At what strain along a shortest lattice vector under uniaxial stress does the electron affinity of V2O5 (single layer) reach 6.677 eV, to within 0.006 eV? We answer this with calculations using PBE in VASP. Runs are available at -1.5, 0, +1.5 and +3 % only, so the answer must be sought among these settings.

A first calculation at 0 % yields 6.720 eV. This is too high, and a single run cannot tell us which way to go, so a second run is made at -1.5 %. It gives 6.674 eV. We are within the tolerance, so the search is complete. If we interpolate between the calculated points, exactly 6.677 eV corresponds to about -1.40 %.